# TiMoSi2 (Pmm2): volume per atom as controlled by biaxial strain in the (001) plane

The aim is to find the biaxial strain in the (001) plane at which TiMoSi2 (Pmm2) has a volume per atom of 14.717 Å³ (tolerance 0.020 Å³). Calculations were run with r2SCAN in VASP 6.6.1. The available settings are limited to -1.5, -0.75, 0, +0.75 and +1.5 %.

At 0 %, the starting point, the result is 14.511 Å³. It is known that stretching a crystal usually gives it more volume. As the value at this point was too low, +0.75 % was chosen next and returned 14.605 Å³.

From a linear estimate the target should lie at roughly +1.64 %. The run is made at +1.5 %, the closest available setting, and returns 14.708 Å³. The result falls within the tolerance, which completes the search.